**Finding a crystal with a target formation energy among crystals of four elements**

This search targets a formation energy of -0.3854 eV/atom (within 0.0800 eV/atom) among 11 crystals of four elements. I calculate candidates one by one with PBE in CP2K.

The mean atomic mass is already known for every candidate and is listed below.

| candidate | mean atomic mass (u) |
|---|---|
| SrCo2AsP (P4/mmm) | 62.28 |
| ZrPbBiN (P3m1) | 130.35 |
| Ca2HfGeO6 (P4/mmm) | 42.73 |
| Ta2Nb2WC5 (R-3m) | 79.16 |
| Zn5Te2SeS2 (Imm2) | 72.52 |
| TaVCN (R3m) | 64.48 |
| K2SnPbCl6 (P4/mmm) | 61.68 |
| CaTiSeO2 (P3m1) | 39.78 |
| Ca2SnPbO6 (P4/mmm) | 50.21 |
| ZrHfNbN3 (I4mm) | 67.44 |
| Ga2Tl2Te3Se (Cmcm) | 126.25 |

Among crystals of four elements, a higher mean atomic mass has mostly gone with a higher formation energy in earlier results, and I rely on this to choose among the candidates.

A first calculation for Ta2Nb2WC5 yields -0.5031 eV/atom. Since the value is too low, the next candidate should have a higher mean atomic mass. I take Ga2Tl2Te3Se (126.25 u), which yields -0.4323 eV/atom. This crystal matches the target of -0.3854 eV/atom within the tolerance, so it is the one I was looking for. The search took two runs.